Aim: among 12 crystals that contain tungsten, find one with a density of 6.5 g/cm³, within 0.4 g/cm³. Candidates are calculated one by one with r2SCAN in GPAW 26.7.0. Already known for all candidates is the mean atomic mass:

```
candidate	structure	mean atomic mass (u)
TaWC2	P-6m2	97.20
WO3	P2_1/c	57.96
Co4WMo	P-6m2	85.92
IrW2MoO8	Cmm2	65.32
TaAl2W3Mo2	C2	122.29
AlW	P4/mmm	105.41
TaW4Mo3	Cmmm	150.52
VWSi2C4	P3m1	42.37
NbWO4	I-4m2	56.79
W3Mo5N8	P-3m1	71.46
W2C	P-31m	126.56
TaW7	P-4m2	183.48
```

Earlier results for crystals that contain tungsten show that a higher mean atomic mass mostly goes with a higher density, which guides the choice.

First candidate: W2C, with a density of 16.9 g/cm³. To come down, the next choice is VWSi2C4, whose mean atomic mass of 42.37 u is lower. It gives 6.3 g/cm³. This is the crystal that was wanted, and the search ends.